Which of these 13 crystals of three elements comes to a mean nearest-neighbour distance of 1.2347 Å, within 0.0700 Å? Each is calculated in turn with r2SCAN+D4 using the unnamed code. The mean atomic mass of each candidate is already known and listed below.

```
candidate        mean atomic mass (u)
Li3SI (R3)                      35.96
H3SeC4 (P2_1/c)                 16.25
AlGaO3 (R32)                    28.94
SrCaO2 (P4/mmm)                 39.92
HSeC2 (C2/c)                    26.00
TeH8C13 (P2/c)                  13.26
InCuI4 (P2/m)                  114.33
AlBiO3 (R-3)                    56.79
Bi4Se5S (Pm)                   126.28
Zn5SeS4 (R3m)                   53.41
AlGaS3 (R3c)                    38.58
RbBrO3 (R3m)                    42.67
CuSiO3 (Pmn2_1)                 27.93
```

Previous work on crystals of three elements shows that their mean atomic masses and mean nearest-neighbour distances mostly increase together, which guides the selection.

1. First comes Li3SI, whose mean nearest-neighbour distance is 2.5241 Å.
2. To lower the result, we choose TeH8C13, whose mean atomic mass of 13.26 u is lower. The calculation gives 1.1999 Å.

That settles the search: this crystal is the one wanted.